**Determination of the biaxial strain in the (001) plane that yields a prescribed volume per atom in TiMoN (I-4m2)**

A sequence of runs with PET-OMat-S in UPET is carried out to identify the biaxial strain in the (001) plane at which the volume per atom of TiMoN (I-4m2) equals 12.306 Å³ within 0.010 Å³. The settings considered here are restricted to -1.6, -0.8, 0, +0.8 and +1.6 %.

Starting at 0 %, the calculation gives 12.357 Å³. It is known that stretching a crystal usually gives it more volume. With the current value too high, the calculation was therefore repeated at −1.6 %, which yielded 12.223 Å³.

A straight line through the last two runs reaches the target at about −0.61 %. The nearest available setting, −0.8 %, gives 12.301 Å³. With this value, the target of 12.306 Å³ is met within the tolerance, so the search was ended after three runs.

All runs described above are listed in the table below in the order in which they were performed.

```
strain (%)  volume per atom (Å³)
0                         12.357
−1.6                      12.223
−0.8                      12.301
```